The in-plane stress of Se (P3_121) is to be brought to 0.38 GPa, within 0.05 GPa, by adjusting the biaxial strain in the (0001) plane. Each run is a PBE+D3(BJ) calculation in VASP. Calculations are available at the following settings only: -2, -1, +1 and +2 %.

The first calculation, at -1 %, yields -0.36 GPa. The value so far is too low. Since more stretching needs more tensile stress, the next setting is +1 %, which gives 0.26 GPa. The previous step moved towards the target without reaching it. Continuing to +2 % yields 0.51 GPa. Between the adjacent settings +1 % and +2 % the result passes through the target of 0.38 GPa, but neither value is within the tolerance. The best available is +1 %, at 0.26 GPa. By linear interpolation the target would be reached at about +1.5 %.